# Picking a crystal by its formation energy: a look at crystals that contain sodium

Among 10 crystals that contain sodium, we calculate the formation energy of one candidate at a time with r2SCAN+rVV10 in the unnamed code, looking for one within 0.100 eV/atom of −2.344 eV/atom. Previous calculations provide a starting point: the volume per atom of each candidate, shown here.

\begin{tabular}{lrr}
\hline
candidate & structure & volume per atom (Å³) \\
\hline
NaCuSe & P4/nmm & 18.352 \\
NaSr2LaTi4O12 & P-42m & 11.653 \\
K2Na2I2O & I4/mmm & 30.031 \\
NaSrLaTi4PbO12 & P-42m & 11.726 \\
NaMgF3 & Cmcm & 10.744 \\
NaPN2 & I-42d & 10.652 \\
K3NaSe2O8 & P-3m1 & 15.344 \\
K3NaTeSeO8 & P3m1 & 16.130 \\
K3NaTe2O8 & P-3m1 & 16.845 \\
NaMgF3 & cubic perovskite & 11.618 \\
\hline
\end{tabular}

The choice is guided by a pattern seen earlier in crystals that contain sodium. Those whose volume per atom is larger mostly have a higher formation energy.

The search begins with K3NaSe2O8, giving −1.585 eV/atom. The value lies above the target. A crystal with a smaller volume per atom should help, so NaMgF3 (cubic perovskite) (11.618 Å³) is next, giving −3.493 eV/atom. A linear estimate from the last two results points to a volume per atom near 13.862 Å³. Of those still untested, NaSrLaTi4PbO12 is closest at 11.726 Å³, and it comes out at −3.214 eV/atom. The trail ends here without a match. The pattern in the data points to a volume per atom somewhere between 11.726 Å³ and 15.344 Å³, but no candidate that is still untested lies in that range. Of the crystals we did try, K3NaSe2O8 came nearest, with −1.585 eV/atom.